The question for ScInN2 (P-4m2) is this: at which biaxial strain in the (001) plane does its in-plane stress come to 0.699 GPa, within 0.100 GPa? Calculations with PBE in VASP will tell us. In answering this, we are restricted to the settings at which a run can be made, namely -1, -0.5, +0.5 and +1 %.

We begin at -1 %, where the calculation yields -1.355 GPa. To correct a value that is too low, we use the fact that more stretching needs more tensile stress. It points to -0.5 % as the next setting, for which we find -0.660 GPa. If we draw a straight line through the last two results, it meets the target at roughly +0.48 %. We therefore run at +0.5 %, the closest setting available, and obtain 0.637 GPa. The result therefore lies close enough to the target of 0.699 GPa, and we stop after three runs.